The task: find, among 10 crystals of space group Imm2 that contain sulfur, a crystal whose formation energy equals -0.46 eV/atom to within 0.02 eV/atom. PET-MAD-S 1.6+D3(BJ) calculations in UPET handle one candidate at a time. Earlier calculations give the mean nearest-neighbour distance of each candidate, as the following table lists.

```json
[
  {"candidate": "NbReMo2S8", "mean nearest-neighbour distance (Å)": 2.4036},
  {"candidate": "MgHg4Se4S", "mean nearest-neighbour distance (Å)": 2.6040},
  {"candidate": "Zn3SeS2", "mean nearest-neighbour distance (Å)": 2.3406},
  {"candidate": "MgCd4Se4S", "mean nearest-neighbour distance (Å)": 2.5840},
  {"candidate": "Zn5TeSeS3", "mean nearest-neighbour distance (Å)": 2.3807},
  {"candidate": "Cd4HgS5", "mean nearest-neighbour distance (Å)": 2.5343},
  {"candidate": "W3MoSe2S6", "mean nearest-neighbour distance (Å)": 2.4242},
  {"candidate": "Cd2HgTe2S", "mean nearest-neighbour distance (Å)": 2.6955},
  {"candidate": "MgZn4Se4S", "mean nearest-neighbour distance (Å)": 2.4229},
  {"candidate": "Zn4CdSe4S", "mean nearest-neighbour distance (Å)": 2.4141}
]
```

We let earlier results guide the choice: for crystals of space group Imm2 that contain sulfur, the formation energy is mostly higher where the mean nearest-neighbour distance is larger.

First we compute Zn3SeS2 and find a formation energy of -0.99 eV/atom. We need a larger mean nearest-neighbour distance and take MgHg4Se4S, with 2.6040 Å. It returns -0.51 eV/atom. The result falls short of the target. Next comes Cd2HgTe2S, whose mean nearest-neighbour distance is larger at 2.6955 Å, and it yields -0.46 eV/atom. That matches the target -0.46 eV/atom within the tolerance, and the search stops at this crystal after three runs.